The question is at which pressure the volume per atom of Ba2ZrTiO6 (P4/mmm) reaches 13.386 Å³, within 0.040 Å³. Calculations with PBE in VASP 6.6.1 answer it. Calculations are available only at 0, 2.5, 5 and 10 GPa, so the answer must be chosen from these settings.

The search begins at 0 GPa with a value of 14.202 Å³. Because pressure lowers the volume per atom, a value that is too high calls for a move to 5 GPa. That setting gives 13.776 Å³. From a linear estimate based on the last two runs, the target should lie near 9.6 GPa. The run at 10 GPa, the nearest available setting, gives 13.410 Å³. This meets the target of 13.386 Å³ within the tolerance, and no further runs are needed.